# Dependence of the lattice thermal conductivity at 300 K of NaTlO2 (R-3m) on biaxial strain in the (0001) plane

The question is which biaxial strain in the (0001) plane gives NaTlO2 (R-3m) a lattice thermal conductivity at 300 K of 6.4 W/(m K), allowing 0.1 W/(m K). It is settled by PBEsol calculations in VASP. Calculations are available only at the following settings: -3, -2, -1 and 0 %.

Starting at −1 % yields 5.9 W/(m K). The result falls short of the target. To find the direction, a second run follows at 0 % and yields 5.4 W/(m K). Drawing a straight line through the two latest results puts the target near −2.0 %. At −2 %, the nearest setting, the result is 6.4 W/(m K). That result meets the target of 6.4 W/(m K) within the tolerance, so no further runs are needed.